The task is to pick from 15 crystals of space group Pm that contain tellurium one whose band gap is 1.212 eV, to within 0.050 eV. I run PBE calculations in GPAW 26.7.0 for one candidate after another.

Known in advance is the mean atomic mass of each candidate, as follows.

| candidate | mean atomic mass (u) |
|---|---|
| NaLiMn2Te4 | 81.28 |
| Zn2Hg2TeSeS2 | 100.33 |
| Ge4Sn2Te4SeS | 95.78 |
| Pt2Te2SeS | 126.07 |
| PdPtTe2Se2 | 119.11 |
| Zn8TeSe2S5 | 60.56 |
| Zn4Te2SeS | 78.47 |
| Sn2Pb2TeSeS2 | 115.31 |
| Mg4Zn4TeSe7 | 64.95 |
| TiSbTe2Se2 | 97.13 |
| MgZn2CdTe3Se | 91.16 |
| Hg8Te3Se3S2 | 143.03 |
| Mg3Zn2CdTe6 | 90.14 |
| Mg4Zn4Te5Se3 | 77.10 |
| Hg8Te3Se2S3 | 140.10 |

Among crystals of space group Pm that contain tellurium, a higher mean atomic mass has mostly gone with a smaller band gap in earlier results, and this guides my choice. I begin with Hg8Te3Se2S3 and get a band gap of 0.000 eV. Since that falls short, I pick Mg4Zn4Te5Se3, with the lower mean atomic mass of 77.10 u. Its result is 1.185 eV. That matches the target of 1.212 eV within the tolerance, so I stop here.